Aim: find the biaxial strain in the (010) plane at which ZrTiSi4 (F222) has a strain normal to the plane of -0.264 %, within 0.030 %. The runs use r2SCAN in GPAW. For reference, the available settings are -1.6, -0.8, +0.8 and +1.6 %, and no others.

A first calculation at +1.6 % comes out at -0.349 %. Current result too low. Physically, a crystal that is stretched in a plane usually gets thinner across it. That points towards +0.8 %, which returns -0.177 %. Search ends without a match. The target of -0.264 % falls between the results for +0.8 % and +1.6 %, adjacent settings, and both miss by more than the tolerance. Best available: +1.6 %, giving -0.349 %. Linear interpolation puts the target at roughly +1.20 %.